At which biaxial strain in the (100) plane does the Young's modulus of B2SbAs (P-4m2) reach 231.76 GPa, within 1.00 GPa? This is answered by calculations with PBEsol in Quantum ESPRESSO. We can perform runs at 0, +1, +2 and +3 %, but at no other settings.

At +3 %, the starting point, the calculation gives 213.58 GPa. The starting setting was the most extreme one available, and the value it produced was too low. It follows that the answer must lie among the settings on one side only. The next step therefore takes +2 %, with the result 222.69 GPa. Assuming a straight-line dependence through the last two runs, the target would be met at about +1.0 %. At +1 %, the nearest available setting, the result is 231.37 GPa. The result lies close enough to the target of 231.76 GPa, and the search stops after three runs.